### Finding the strain along a shortest lattice vector under uniaxial stress that gives GeSe (single layer) a desired ionisation energy

The question here is at which strain along a shortest lattice vector under uniaxial stress the ionisation energy of GeSe (single layer) reaches 4.445 eV, within 0.009 eV. Calculations with LDA in CP2K are used to answer it. Calculations are available only at the following settings: 0, +0.75, +1.5 and +2.25 %.

At 0 %, the first run gives 4.380 eV.

The opening run was placed at the edge of the range of settings. Its result fell short of the target, which leaves only the settings on one side to explore. Moving to +0.75 % gives 4.443 eV. With that, the target is met within the tolerance, and the search ends.